**Finding the biaxial strain in the (001) plane at which ZrHf2S6 (C2/m) reaches a target mean nearest-neighbour distance**

The task is to find the biaxial strain in the (001) plane at which ZrHf2S6 (C2/m) has a mean nearest-neighbour distance of 2.5127 Å, to within 0.0010 Å. Each run uses PBE+D3(BJ) in the unnamed plane-wave code. Runs can only be done at -4.5, -3, -1.5 and 0 %. Nothing in between is available.

At 0 %, the first calculation yields 2.5411 Å. The value so far is too high. Since stretching a crystal usually moves its atoms apart, the next run moves to -3 %, which gives 2.5233 Å. From a linear estimate through the last two points, the target lies near -4.8 %. The closest available setting, -4.5 %, yields 2.5124 Å. This lies within the tolerance, and the search ends.